**Matching a required minimum direct gap within a set of crystals that contain cadmium**

For 12 crystals that contain cadmium, the aim is to find one with a minimum direct gap of 2.09 eV (tolerance 0.10 eV). The minimum direct gap was obtained one candidate at a time, using HSE06@PBE in GPAW 26.7.0. All structures were relaxed with PBEsol before these calculations were carried out. The following table lists the mean atomic mass of the candidates, which is known beforehand.

```
candidate          mean atomic mass (u)
Nb2ZnCdO7 (Imma)                     43
MgCdTe2 (P-4m2)                      98
ZnCd2S3 (C2)                         64
CdSnTe2 (P-4m2)                     122
MgZn4Cd3O8 (P3m1)                    47
Zn2CdSe3 (P3m1)                      80
Mg2ZnCdO4 (C2/m)                     36
Cd3HgS4 (P-4m2)                      83
CdSe2O5 (C2/c)                       44
MgCd3Se2S2 (Cmm2)                    73
SrCd2F6 (P-3m1)                      47
Zn3CdHgTe5 (Cm)                     115
```

Previous results on crystals that contain cadmium were used as a guide. For these, a higher mean atomic mass has mostly been accompanied by a smaller minimum direct gap. Starting with Cd3HgS4, a value of 1.57 eV is found. To bring the result up, MgCd3Se2S2 was tried, having a lower mean atomic mass of 73 u. It gives 2.14 eV. With the target of 2.09 eV matched within tolerance, the search ends at this crystal after two runs.